Using VASP at the PBE level, we search for the strain along [010] under uniaxial stress at which the transverse strain of Pt4Si3Ge (Pmc2_1) equals 0.49 % within 0.07 %. Calculations could be carried out only at -2, -1, +1 and +2 %.

We begin at +1 %, which gives −0.34 %. The current value is too low. As a crystal that is stretched in one direction usually shrinks across it, the appropriate next setting is −2 %, for which the calculation returned 0.71 %. A linear estimate based on the last two runs places the target near −1.4 %. The closest available setting is −1 %, which yields 0.35 %. The search concludes without a suitable setting. Between the neighbouring settings −2 % and −1 % the result passes through the target of 0.49 %, yet neither value is within the tolerance. Of the two, −1 % comes closest, with 0.35 %, and a linear estimate places the target at roughly −1.4 %.

The table below lists each of the runs discussed, in the order of execution.

```
strain (%)  transverse strain (%)
1                           −0.34
−2                           0.71
−1                           0.35
```